Among 9 crystals of space group R3c that contain sulfur, which one has a lattice parameter a close to 6.08 Å? We accept anything within 0.01 Å. Each run is a PBE calculation in GPAW 26.7.0.

For each candidate, the mean atomic mass is already known. Here it is:

| candidate | mean atomic mass (u) |
|---|---|
| LiNbS3 | 39.21 |
| GaInS3 | 56.14 |
| AgOsS3 | 78.86 |
| ScGaS3 | 42.17 |
| ZnSiS3 | 37.93 |
| AlGaS3 | 38.58 |
| AlInS3 | 47.60 |
| ZnGeS3 | 46.84 |
| ZnSnS3 | 56.05 |

Among crystals of space group R3c that contain sulfur, earlier results link the two properties. A higher mean atomic mass mostly comes with a larger lattice parameter a. That guides the next choice. The search begins with LiNbS3. Its lattice parameter a is 6.32 Å. Above target. We go to ZnSiS3, with its lower mean atomic mass of 37.93 u, and get 6.08 Å. This meets 6.08 Å within the tolerance. So the search has found its crystal.